Matching a wanted band gap within crystals of three elements

The band gap should be 3.81 eV, within 0.10 eV. Candidates: 11 crystals of three elements, calculated in turn with HSE06 in VASP 6.6.1. Before the calculations, each structure was relaxed using r2SCAN. Known mean atomic mass of each candidate:

```
candidate                   mean atomic mass (u)
Cd4HgSe5 (I-4m2)                             105
CaMg2N2 (P-3m1)                               23
Sn4TeSe3 (Cmmm)                              105
Y5GaN6 (P-6m2)                                50
In3AsN2 (I-4m2)                               75
LaAlSe3 (cubic perovskite)                    81
InAlSb2 (R3m)                                 96
La2MgO4 (I4/mmm)                              52
NaSrSb (half-Heusler)                         77
Zr5ZnPb3 (P6_3/mcm)                          127
NaYbS2 (R-3m)                                 65
```

Among crystals of three elements, a higher mean atomic mass has mostly gone with a smaller band gap in earlier results. The search uses this to pick candidates. The search starts at NaYbS2, which gives a band gap of 3.29 eV. Below target. Next is La2MgO4, with a lower mean atomic mass of 52 u: 3.85 eV. This crystal is the one that was looked for, and the search ends.